We determine the pressure at which the lattice parameter a of ZrAs (P6_3/mmc) reaches 3.72 Å within 0.01 Å, using PET-OMat-S calculations in UPET 0.3.1. Calculations are available only at the following settings: 0, 4, 8 and 16 GPa.

At 0 GPa, the initial calculation yields 3.84 Å. The result so far is too high. Given that pressure usually shortens the lattice parameters, 8 GPa is chosen next and yields 3.75 Å. The change was in the right direction but insufficient. Continuing to 16 GPa gives 3.68 Å. The search ends without a match. Adjacent settings 8 GPa and 16 GPa bracket the target of 3.72 Å, yet both results fall outside the tolerance. The nearest result is 3.75 Å, from 8 GPa, and a straight line between the two reaches the target near 11.4 GPa.

For reference, the full set of runs is tabulated below in order of execution.

| pressure (GPa) | a (Å) |
|---|---|
| 0 | 3.84 |
| 8 | 3.75 |
| 16 | 3.68 |